**Screening crystals that contain selenium by longitudinal speed of sound**

In this exercise, the longitudinal speed of sound of 15 crystals that contain selenium is calculated one at a time with MACE-MPA-0+D3(BJ) in MACE 0.3.16 until one comes within 0.1 km/s of 2.7 km/s. The table below lists the mean nearest-neighbour distance of every candidate, taken from earlier calculations.

```json
[
  {"candidate": "ZnHgSe2", "structure": "R3m", "mean nearest-neighbour distance (Å)": 2.51},
  {"candidate": "AlGaP2Se8", "structure": "C2", "mean nearest-neighbour distance (Å)": 2.26},
  {"candidate": "Be3Cd3Se5S", "structure": "P3m1", "mean nearest-neighbour distance (Å)": 2.32},
  {"candidate": "Sc3SbTe4Se2", "structure": "Pm", "mean nearest-neighbour distance (Å)": 2.81},
  {"candidate": "ZnHgSe2", "structure": "P6_3mc", "mean nearest-neighbour distance (Å)": 2.51},
  {"candidate": "Hg7Te5Se2", "structure": "Cm", "mean nearest-neighbour distance (Å)": 2.76},
  {"candidate": "Mg3SeO6", "structure": "R-3", "mean nearest-neighbour distance (Å)": 1.89},
  {"candidate": "Al2GaInSe6", "structure": "R3", "mean nearest-neighbour distance (Å)": 2.53},
  {"candidate": "MgCd3Se2S2", "structure": "Cmm2", "mean nearest-neighbour distance (Å)": 2.52},
  {"candidate": "La4SeSO12", "structure": "C2", "mean nearest-neighbour distance (Å)": 1.94},
  {"candidate": "Te3SeO12", "structure": "P-1", "mean nearest-neighbour distance (Å)": 1.89},
  {"candidate": "Cs2PbSe3", "structure": "C2/m", "mean nearest-neighbour distance (Å)": 2.95},
  {"candidate": "ZnSe3C", "structure": "R-3c", "mean nearest-neighbour distance (Å)": 2.02},
  {"candidate": "CdSe", "structure": "wurtzite", "mean nearest-neighbour distance (Å)": 2.66},
  {"candidate": "ZnHgSe2", "structure": "P3m1", "mean nearest-neighbour distance (Å)": 2.54}
]
```

To pick the next candidate, we use a trend seen in earlier results for crystals that contain selenium: a larger mean nearest-neighbour distance mostly comes with a lower longitudinal speed of sound.

We start with Te3SeO12. Its longitudinal speed of sound comes out as 6.4 km/s.

The result is too high, so the search moves to a larger mean nearest-neighbour distance. For Hg7Te5Se2, with 2.76 Å, the value is 2.7 km/s.

Since the result lies within the tolerance, the search is over and this crystal is the one sought.